Which of these 17 films with (001) faces has an ionisation energy of 5.03 eV? We accept anything within 0.10 eV and check candidates one by one with HSE06 calculations in VASP. The geometry of each crystal comes from an earlier relaxation with r2SCAN. We start from what earlier calculations tell us about the band gap of each candidate:

```
candidate,crystal structure,film,band gap (eV)
MgH2(001),rutile,9.0 Å,4.513
NaI(001),rock salt,12.8 Å,4.779
ZrO2(001),P4_2/mnm,8.1 Å,4.600
Pb3Se2S(001),Immm,12.8 Å,1.489
PtSbAs(001),P2_13,6.2 Å,0.634
SiSn(001),Pmma,"6.1 Å, H-capped",1.777
Rb2CuBr2Cl2(001),Cmce,10.7 Å,2.217
In2AsP(001),P2_13,3.7 Å,2.485
Ta2CoO6(001),P4_2/mnm,18.0 Å,3.744
PbO2(001),rutile,8.5 Å,0.996
TiGeO4(001),P2_1/c,7.4 Å,3.541
GaInS3(001),C2/m,14.0 Å,0.765
Cu2S(001),P4_32_12,13.0 Å,2.076
PbS(001),rock salt,14.9 Å,1.366
ThGeO4(001),I4_1/a,5.7 Å,5.370
SnSe(001),rock salt,12.0 Å,1.078
GaAs(001),Pa-3,3.5 Å,2.377
```

Earlier results for films with (001) faces show that those with a larger band gap mostly have a higher ionisation energy, and we use this to guide the choice.

1. Starting with SiSn(001), the ionisation energy is 5.41 eV.
2. The result exceeds the target. The next choice, SnSe(001), has a smaller band gap of 1.078 eV and gives 4.47 eV.
3. From the last two results, a straight line says we need a band gap of roughly 1.494 eV. Among the remaining crystals, Pb3Se2S(001) is nearest with 1.489 eV. Its result is 5.03 eV.

This is the crystal we were looking for, so the search ends here.